## Biaxial strain in the (001) plane required for a chosen volume per atom in Ca2GeO4 (I4/mmm)

The aim is to find the biaxial strain in the (001) plane at which Ca2GeO4 (I4/mmm) has a volume per atom of 11.388 Å³ to within 0.020 Å³, using PBEsol in Quantum ESPRESSO 7.5. The settings open to us are limited to -1.5, -0.75, 0, +0.75 and +1.5 %.

A first calculation at +0.75 % yields 11.745 Å³.

Stretching a crystal usually gives it more volume, as is well established. With the value too high, the search moves to −0.75 % and obtains 11.514 Å³.

The last two points, joined by a straight line, meet the target at about −1.57 %. We used −1.5 %, the nearest setting, which gives 11.401 Å³.

That meets the tolerance, and the search finishes after three runs.